We search 11 crystals of space group Cc for a volume per atom of 17.61 Å³, within 0.80 Å³. Each candidate needs its own calculation. These use MACE-MPA-0 in MACE. For all candidates, the mean atomic mass is known in advance. It is listed below.

```json
[
  {"candidate": "Ga2S3", "mean atomic mass (u)": 47.1},
  {"candidate": "SiGeN2O", "mean atomic mass (u)": 28.9},
  {"candidate": "Na4PbO3", "mean atomic mass (u)": 43.4},
  {"candidate": "ScInO3", "mean atomic mass (u)": 41.6},
  {"candidate": "In2S3", "mean atomic mass (u)": 65.2},
  {"candidate": "ZrTiN2O", "mean atomic mass (u)": 36.6},
  {"candidate": "PdPtSi2", "mean atomic mass (u)": 89.4},
  {"candidate": "Cu2SiS3", "mean atomic mass (u)": 41.9},
  {"candidate": "Al2GaSb3", "mean atomic mass (u)": 81.5},
  {"candidate": "GeTe4C", "mean atomic mass (u)": 99.2},
  {"candidate": "Ag2PbTe3", "mean atomic mass (u)": 134.3}
]
```

For crystals of space group Cc, earlier results link two properties. A higher mean atomic mass mostly comes with a larger volume per atom. We pick candidates with this in mind.

1. The first calculation is for SiGeN2O. It gives 13.22 Å³.
2. This is too low. So we pick a crystal with a higher mean atomic mass: Ga2S3, with 47.1 u. It gives 23.00 Å³.
3. A straight line through the last two results puts the target at a mean atomic mass of about 37.1 u. Of the remaining candidates, ZrTiN2O comes nearest, with 36.6 u. It gives 11.95 Å³.
4. The last two results give a linear estimate. The target should lie at a mean atomic mass of about 42.0 u. Among those left, Cu2SiS3 is closest at 41.9 u. It yields 17.76 Å³.

The result is close enough to the target. This crystal is the answer.